## Screening of films that contain oxygen for a chosen ionisation energy

The question here is which of 12 films that contain oxygen has an ionisation energy of 5.71 eV, within 0.10 eV. I calculated the ionisation energy for one candidate at a time with r2SCAN+D3(BJ)-ATM in the unnamed plane-wave code. Earlier calculations give the mean nearest-neighbour distance for every candidate, as shown below.

| candidate | crystal structure | film | mean nearest-neighbour distance (Å) |
|---|---|---|---|
| Ba2ZrO4(100) | I4/mmm | 8.3 Å | 2.22 |
| Na2Nb2SeO5(10-11) | – | 9 Å, Se at the surface | 2.03 |
| Li2TaNbO6(11-20) | R-3 | 5.2 Å | 1.86 |
| MgZnO2(11-20) | R-3m | 6.0 Å | 1.99 |
| Mg4VO5(001) | I4/m | 6.4 Å | 2.08 |
| Bi2SeO6(110) | Ccce | 8.0 Å | 1.88 |
| KSrCO3F(11-20) | P-6m2 | 13.1 Å | 1.82 |
| Ga2O3(010) | Pbcn | 10.0 Å | 1.91 |
| RbBrO3(11-20) | R3m | 12.3 Å | 1.92 |
| TiZnO3(10-11) | R-3 | 16.7 Å | 1.88 |
| ThSiO4(110) | I4_1/amd | 5.0 Å | 1.75 |
| Sc6TeO12(10-11) | R-3 | 11.8 Å | 1.96 |

Earlier results show a tendency among films that contain oxygen: a larger mean nearest-neighbour distance mostly goes with a lower ionisation energy. This served as a guide for the choice.

1. I began with Mg4VO5(001), which gave 1.89 eV.
2. This is too low, so I turned to a crystal with a smaller mean nearest-neighbour distance: KSrCO3F(11-20), whose mean nearest-neighbour distance is 1.82 Å. It gave 5.76 eV.

That places the crystal within the tolerance, and the search among the candidates ended there.